So, for AlN (rock salt), we're looking for the biaxial strain in the (111) plane where the minimum direct gap comes out at 5.23 eV, within 0.06 eV. Each run is a PBEsol calculation in Quantum ESPRESSO. Before guessing, remember that the setting can only be -2, -1, 0, +1 and +2 %, because those are the runs we are able to do.

Starting with 0 %, the result is 5.59 eV. Since the value is above the target and one run doesn't show the direction, we add a second run at +2 %, which gives 4.86 eV. Drawing a straight line through these two points, the target falls at roughly +1.0 %. We go to +1 %, the closest setting we can use, and get 5.22 eV. Close enough to 5.23 eV, and the search ends after three runs.

To keep track, the table below lists every run in the order we made them.

| strain (%) | minimum direct gap (eV) |
|---|---|
| 0 | 5.59 |
| 2 | 4.86 |
| 1 | 5.22 |